Here's the question. At what pressure does the density of states near the Fermi level of VHI (P6_3/mmc) reach 1.13 states/eV per atom, within 0.01 states/eV per atom? We answer it with PBE calculations in VASP. We can't pick any setting we like. We can run at 0, 2, 4 and 6 GPa, and only there.

At 0 GPa, the result is 1.23 states/eV per atom. That's our starting point. Too high at the extreme setting. So we can drop that end and look only the other way. 2 GPa is next. The result is 1.16 states/eV per atom.

We're closer, but not there yet. Keep going, to 4 GPa. That gives 1.11 states/eV per atom. Between 2 GPa and 4 GPa there is nothing else to try. The target 1.13 states/eV per atom lies between them, yet both results miss the tolerance. We report 4 GPa, with 1.11 states/eV per atom, as the closest. A straight line between the two suggests 3.2 GPa.